**Which of the crystals of space group R3 comes closest to a target elastic constant C13**

The question is which of 12 crystals of space group R3 has an elastic constant C13 of 108.64 GPa, within 3.00 GPa. The elastic constant C13 is calculated with MACE-MPA-0+D3(BJ) in MACE 0.3.16, one candidate at a time. Earlier calculations give the formation energy of every candidate, listed below.

\begin{tabular}{lr}
\hline
candidate & formation energy (eV/atom) \\
\hline
YGaIn2O6 & -2.328 \\
Cd2SiSnO6 & -1.911 \\
Mg3ZnSi2Sn2O12 & -2.470 \\
ScGa3O6 & -2.473 \\
Al3GaSe6 & -0.726 \\
ScBi3O6 & -1.992 \\
Sc2AlInO6 & -3.095 \\
Li2HfTeO6 & -2.398 \\
HfZnCdGeO6 & -2.210 \\
ScAlIn2O6 & -2.605 \\
CsCdP3O6 & -1.864 \\
La2TiBiO6 & -2.953 \\
\hline
\end{tabular}

The choice is guided by a trend seen in earlier results for crystals of space group R3: a higher formation energy mostly goes with a lower elastic constant C13.

1. Starting with Li2HfTeO6, the result is 91.55 GPa.
2. The value falls short, so the choice falls on La2TiBiO6, which has a lower formation energy of -2.953 eV/atom. It gives 69.44 GPa.
3. Against expectation, La2TiBiO6 lands further from the target, which shows that formation energy isn't the only factor. To bring the value up, Sc2AlInO6 is next, as its formation energy is lower (-3.095 eV/atom). The result is 110.20 GPa.

This crystal matches 108.64 GPa within tolerance, which ends the search.